The volume per atom of Si5GeC6 (P31m) depends on the biaxial strain in the (10-10) plane. Runs with LDA in CP2K are used to find where it comes to 10.22 Å³, within 0.01 Å³. Runs can only be done at -0.5, 0, +0.5 and +1 %. Nothing in between is available.

At 0 %, the first calculation yields 10.30 Å³. So far the result is too high. It is known that stretching a crystal usually gives it more volume. This points to -0.5 % as the next setting, and it gives 10.22 Å³. That is close enough to the target of 10.22 Å³, so the search stops here after two runs.